BaSrHf2O6 (Pmm2): adjusting strain along [001] under uniaxial stress to reach a given density

The aim is to find the strain along [001] under uniaxial stress at which BaSrHf2O6 (Pmm2) has a density of 7.98 g/cm³ to within 0.01 g/cm³, using PET-OMAD-S in UPET 0.3.1. Calculations can only be run at the following settings: 0, +1.2, +2.4 and +3.6 %.

A first calculation at 0 % yields 8.02 g/cm³. Because stretching a crystal usually lowers its density, a result that is too high calls for a move towards +1.2 %. That run gives 7.97 g/cm³.

This is close enough to 7.98 g/cm³, and the search ends after two runs. An interpolation puts exactly 7.98 g/cm³ at about +0.96 %.